# Finding the share of Ga replaced by In that gives GaAs (zinc blende) a chosen shear modulus

Problem: find the share of Ga replaced by In for which the calculated shear modulus of GaAs (zinc blende) lies within 0.6 GPa of 32.9 GPa. Method: MACE-MPA-0, in MACE 0.3.16. Only the following settings are available for runs: 0, 25, 50, 75 and 100 %.

A first calculation at 75 % yields 22.8 GPa.

Too low, but a single point says nothing about the slope. We therefore run at 50 %, which gives 24.6 GPa.

Still short of the target, we go on in the same direction to 0 %, which yields 33.2 GPa.

We have reached the target of 32.9 GPa within the tolerance, which ends the search.

For the exact value of 32.9 GPa, interpolation between the runs gives a setting of about 1.7 %.